On the choice of strain along [111] under uniaxial stress that gives AlIn3P4 (P-43m) a desired minimum direct gap

We ask what strain along [111] under uniaxial stress brings the minimum direct gap of AlIn3P4 (P-43m) to 2.234 eV, allowing a deviation of 0.010 eV. The answer is sought through calculations with MGGAC in VASP. It should be said that the structures were not relaxed in these calculations but had been relaxed beforehand with r2SCAN. It should be kept in mind that the available settings are restricted to -3, -2, -1 and 0 %, and no calculation can be performed between or beyond them.

The search opens with a run at 0 %, which gives 2.397 eV.
The search began at an end of the available settings, where the result proved too high. With every remaining option on the opposite side, the natural next step was -1 %, and it produced 2.335 eV.
On a linear estimate based on the last two runs the target lies at roughly -2.6 %. Of the settings available, -3 % comes closest, and there the result is 2.131 eV.
The last two runs, joined by a straight line, suggest that the target is reached at about -2.0 %. We therefore take -2 %, the nearest setting, and obtain 2.241 eV.
The value is within the tolerance, so the search stops at this point.

The table below summarises the full sequence of runs just described, from the first to the last.

```
strain (%),minimum direct gap (eV)
0,2.397
-1,2.335
-3,2.131
-2,2.241
```